Which of the crystals of three elements has the wanted maximum zone-centre phonon frequency without LO shift

Which of 14 crystals of three elements has a maximum zone-centre phonon frequency without LO shift of 551 cm⁻¹, within 20 cm⁻¹? The maximum zone-centre phonon frequency without LO shift is calculated with PET-OMat-S in UPET, one candidate at a time.

For each candidate, the volume per atom is already known from previous calculations:

<table>
<tr><th>candidate</th><th>volume per atom (Å³)</th></tr>
<tr><td>Si9Ge2Sn3 (R3m)</td><td>23.7</td></tr>
<tr><td>TiVO4 (Pc)</td><td>10.5</td></tr>
<tr><td>HfTi2N3 (P-3m1)</td><td>10.4</td></tr>
<tr><td>ZrPtGe (half-Heusler)</td><td>19.9</td></tr>
<tr><td>InAgSe2 (I-42d)</td><td>29.0</td></tr>
<tr><td>Hf2ZnC (P6_3/mmc)</td><td>16.5</td></tr>
<tr><td>NiCuPt (half-Heusler)</td><td>14.8</td></tr>
<tr><td>MnFe6Pt (Cmmm)</td><td>12.1</td></tr>
<tr><td>TiV3Co8 (P-4m2)</td><td>11.7</td></tr>
<tr><td>Ga6AsP5 (C222)</td><td>21.3</td></tr>
<tr><td>CoNiC4 (R-3m)</td><td>7.9</td></tr>
<tr><td>GePbI4 (C2/m)</td><td>39.4</td></tr>
<tr><td>Zn3HgSe4 (P-4m2)</td><td>25.3</td></tr>
<tr><td>Os6GeAs (R-3m)</td><td>15.0</td></tr>
</table>

Earlier data on crystals of three elements show a tendency that helps here. Those with a larger volume per atom mostly have a lower maximum zone-centre phonon frequency without LO shift, and the next candidate is chosen accordingly. The first calculation, for MnFe6Pt, gives a maximum zone-centre phonon frequency without LO shift of 287 cm⁻¹. The result falls short, and the next choice is CoNiC4, whose volume per atom of 7.9 Å³ is smaller. It yields 586 cm⁻¹. A linear estimate from the last two results places the target near a volume per atom of 8.4 Å³. The closest remaining candidate is HfTi2N3, at 10.4 Å³. It gives 542 cm⁻¹. That is within the tolerance of the target, and this crystal is the one we wanted.